The aim is to establish, by GFN1-xTB calculations in tblite, the strain along [100] under uniaxial stress at which the maximum zone-centre phonon frequency without LO shift of BN (Fmm2) equals 1319.03 cm⁻¹ to within 5.00 cm⁻¹. Only the settings -2.4, -1.2, 0, +1.2 and +2.4 % are available for calculation.

The initial run was made at 0 % and gave 1255.09 cm⁻¹.

That is too low. To establish the direction, a second run at +1.2 % was made, giving 1239.46 cm⁻¹.

That moved away from the target, so we went the other way, to -1.2 %, which gives 1288.13 cm⁻¹.

On a linear estimate the target lies at roughly -2.7 %, so the next run was at -2.4 %. It gives 1320.14 cm⁻¹.

That is close enough to the target, and the search stops at this point.